A sequence of runs with PET-MAD-S 1.6 in UPET is carried out to identify the pressure at which the change in volume per atom of SiC (P6_3mc) equals -4.00 % within 0.20 %. The settings considered here are restricted to 2.5, 5, 7.5 and 10 GPa.

At 5 GPa, a value of -2.30 % is obtained.

The result exceeds the target. A second run, at 10 GPa, is needed to establish the direction, and it gives -4.38 %.

Since the target is bracketed by the runs at 5 GPa and 10 GPa, an intermediate setting, 7.5 GPa, is chosen. It yields -3.37 %.

No setting was found that meets the target. The results for 7.5 GPa and 10 GPa, which are adjacent, enclose -4.00 %, yet both lie outside the tolerance. The nearest value, -4.38 %, is obtained with 10 GPa, and a straight line between the two results reaches the target at roughly 9.1 GPa.

A complete list of the runs, arranged chronologically, is given in the following table.

```json
[
  {"pressure (GPa)": 5, "change in volume (%)": -2.30},
  {"pressure (GPa)": 10, "change in volume (%)": -4.38},
  {"pressure (GPa)": 7.5, "change in volume (%)": -3.37}
]
```